**Reaching a target band gap in Sn (diamond) by adjusting the thickness of a hydrogen-capped film with (110) faces**

The question here is at which thickness of a hydrogen-capped film with (110) faces the band gap of Sn (diamond) reaches 0.62 eV, within 0.05 eV. We answer it with PBE calculations in VASP 6.6.1. The atomic positions and cell shapes were relaxed in advance, using PBEsol. The available settings are limited to 4.6, 6.9, 9.2 and 11.5 Å.

Starting at 11.5 Å, the result is 0.38 eV.

The first run already used a setting at one end of the range, and its result came out too low. That leaves only the settings on one side, so the next run uses 9.2 Å, which gives 0.61 eV. This lies within the tolerance around the target of 0.62 eV, and the search stops after two runs.